## Films that contain tellurium: screening for a target ionisation energy

Which of 13 films that contain tellurium has an ionisation energy of 5.403 eV, within 0.080 eV? We calculate the ionisation energy one candidate at a time with PBE in VASP. The candidates and their band gaps, known from earlier calculations, appear in the table.

| candidate | crystal structure | film | band gap (eV) |
|---|---|---|---|
| Cs2TeCl6(111) | Fm-3m | 12.5 Å | 2.83 |
| Zn3Cd2Te2S3(11-20) | R3m | 8.4 Å | 1.49 |
| Mg2TeS(010) | Cm | 4.3 Å | 3.00 |
| Bi4AsTe4I(010) | C2/m | 8.7 Å | 0.37 |
| Ge2PbTe3(11-20) | – | 13 Å, Pb at the surface | 0.50 |
| TeO3(11-20) | R-3c | 7.6 Å | 0.40 |
| SrCdGeTe4(100) | – | 13 Å, Te at the surface | 0.62 |
| AuGe2SbTe5(11-20) | P3m1 | 4.2 Å | 0.30 |
| Zn2TeSe(11-20) | P3m1 | 8.4 Å | 1.84 |
| MgCd3HgTe5(100) | Imm2 | 9.4 Å | 1.20 |
| AlCuTe2(110) | I-42d | 4.3 Å | 1.88 |
| Ge5Te3SeS(010) | Cm | 8.2 Å | 0.85 |
| Zn3TeSeS(11-20) | P3m1 | 4.1 Å | 2.52 |

Among films that contain tellurium, a larger band gap mostly goes with a higher ionisation energy, according to earlier results. The search uses this to pick candidates.

For Mg2TeS(010), the first candidate, we get 6.024 eV.

The last value lies above the target, so the next candidate needs a smaller band gap. We choose Zn3TeSeS(11-20) (2.52 eV), which gives 5.775 eV.

The linear estimate through the last two points is a band gap of 1.80 eV. The nearest candidate still open is Zn2TeSe(11-20), with 1.84 eV. The result is 5.542 eV.

By linear estimate from the last two results, the target lies near a band gap of 1.43 eV. The closest remaining candidate, Zn3Cd2Te2S3(11-20) at 1.49 eV, gives 5.399 eV.

With this result the crystal matches 5.403 eV, and the search stops after four runs.